The aim is to find which of 12 crystals of space group P4/mmm has a Debye temperature of 552.9 K, within 9.0 K. The Debye temperature is calculated with BEEF-vdW in VASP, one candidate at a time.

For all candidates, the mean atomic mass is known in advance, as shown below.

```
candidate,mean atomic mass (u)
In2Co,96.2
TaRh,141.9
Hf3Pd5,133.4
Y2Sc2O,56.7
TiNbAl2,48.7
In2Rh,110.8
BaYSe2F,80.6
Pt2SeS,125.3
TaPd,143.7
TiAl,37.4
Ca6SiGeO2,37.3
TaPt,188.0
```

Previous work on crystals of space group P4/mmm indicates that a higher mean atomic mass usually accompanies a lower Debye temperature. This relation helps decide which candidate to try next. The search starts with TaPt. Its calculated Debye temperature is 317.4 K. The result lies below the target, so the next choice is In2Co, with a lower mean atomic mass of 96.2 u. This gives 283.0 K. Against the rule of thumb, In2Co gave a value further from the target. The mean atomic mass alone does not decide the outcome, and the search goes on. As the result falls short of the target, we turn to a crystal with a lower mean atomic mass, namely TiAl (37.4 u), which yields 558.8 K. The result falls within the tolerance, so this crystal is the one sought, found after three runs.